The question here was which of the 14 crystals that contain zirconium reaches an elastic constant C33 of 313.35 GPa to within 10.00 GPa. I used MACE-MPA-0+D3(BJ) in MACE and calculated the candidates one after the other. The table below lists the formation energy of each candidate, taken from earlier calculations.

| candidate | structure | formation energy (eV/atom) |
|---|---|---|
| ZrCdAu6S6 | R3 | -0.258 |
| Zr3Si3N8 | P-6 | -1.180 |
| Ba2SrZrTi2O9 | P-3m1 | -3.374 |
| ZrSe2 | CdI2 type | -1.353 |
| ZrHf4Se10 | P-3m1 | -1.373 |
| Ce3ZrO8 | P4/mmm | -3.627 |
| Zr2Hf3Se7S3 | P3m1 | -1.458 |
| Zr4BiSb3O14 | R-3m | -2.473 |
| ZrO2 | P4_2/nmc | -3.558 |
| Ca2ZrPbO6 | P4/mmm | -2.492 |
| ZrHfTiSiSe8 | I-4 | -0.884 |
| SrZrO3 | P4/mbm | -3.474 |
| ZrSiSe | P4/nmm | -1.212 |
| Zr2TiSiO8 | I-4 | -3.340 |

Earlier results for crystals that contain zirconium show that those with a higher formation energy mostly have a lower elastic constant C33. I used this to guide my choice.

I started with Ba2SrZrTi2O9, which gave 299.94 GPa. Because the result was too low, I looked for a lower formation energy and chose ZrO2 at -3.558 eV/atom. I got 314.13 GPa. This crystal is the one I was looking for, so the search ended there.